Calculations with PBEsol in VASP 6.6.1 are used to find the biaxial strain in the (001) plane at which the strain normal to the plane of CsBrF (I4/mmm) comes to −0.3 %, within 0.1 %. The available runs cover -1.5, -0.75, +0.75 and +1.5 % and nothing in between.

At +1.5 %, the first calculation yields −0.7 %. It is known that a crystal that is stretched in a plane usually gets thinner across it. With the current value too low, the search moves to +0.75 % and obtains −0.3 %. This result falls inside the tolerance, and the search stops here.